# Finding a crystal among crystals of space group P4/mmm that has the wanted maximum zone-centre phonon frequency without LO shift

We looked for a crystal with a maximum zone-centre phonon frequency without LO shift of 681.7 cm⁻¹, give or take 20.0 cm⁻¹, among 14 crystals of space group P4/mmm. Candidates were calculated one by one with MACE-MPA-0 in MACE.

For each candidate, the mean atomic mass is already available:

```
candidate	mean atomic mass (u)
HfMoSi4	64.5
Sr2NbBiSe6	95.1
TaInGe2O6	53.7
TiAlN2	25.7
Zn3CdO4	46.6
Ca2AlAuO4	46.0
TiPbTeO2	82.9
BaTi3O6	37.7
LiAu2N	103.7
Ca2ZrSnO6	38.6
NbAl5Co4	46.4
ZrTaPb2O6	78.3
Ta2NbCo9	82.1
BaSnSeO2	73.4
```

Since earlier results for crystals of space group P4/mmm show a higher mean atomic mass mostly going with a lower maximum zone-centre phonon frequency without LO shift, the search follows that pattern when choosing candidates. The first candidate is BaTi3O6, with a maximum zone-centre phonon frequency without LO shift of 728.4 cm⁻¹. Too high. We move to a higher mean atomic mass and try Ca2AlAuO4 (46.0 u), which gives 687.0 cm⁻¹. So this is the crystal we were looking for.